Goal: the biaxial strain in the (10-10) plane that brings the volume per atom of Sn2Pb5Se2S5 (R3m) to 28.4 Å³, within 0.1 Å³. Each run is a calculation with PBE in VASP. For reference, the settings that can be run are -1.5, 0, +1.5 and +3 %. Values in between cannot be computed directly.

First run: at -1.5 %, the value is 26.8 Å³.
So far the result is too low. It is known that stretching a crystal usually gives it more volume. That points to +1.5 % as the next setting, and it gives 27.8 Å³.
From the last two runs, a linear estimate gives +3.3 %. The closest setting available is +3 %, and it gives 28.4 Å³.
That is close enough to the target of 28.4 Å³, and the search stops after three runs.